The question was at which pressure the volume per atom of InGeBi3Te7 (P3m1) reaches 32.8 Å³, within 0.1 Å³. I answered it with r2SCAN+rVV10 calculations in the unnamed plane-wave code. Runs are possible at 0, 1, 2 and 3 GPa and at no setting in between.

First I tried 1 GPa and got 31.8 Å³. With the current value too low, and given that pressure lowers the volume per atom, the sensible next step was 0 GPa. It produced 32.8 Å³. With 32.8 Å³ at 0 GPa, the target of 32.8 Å³ is reached, in two runs altogether.